# Sn3SeS5 (P3m1): lattice parameter a controlled by pressure

At which pressure does Sn3SeS5 (P3m1) attain a lattice parameter a of 3.678 Å, to within 0.001 Å? This was determined from r2SCAN+rVV10 calculations performed with VASP 6.6.1. Calculations are available only at the following settings: 0, 0.5, 1 and 1.5 GPa.

At 0 GPa, the calculation gives 3.685 Å. Because pressure usually shortens the lattice parameters, a value that is too high indicates on which side the target lies. The next run was therefore made at 0.5 GPa and yielded 3.678 Å. The result is within the tolerance, so no further runs were required.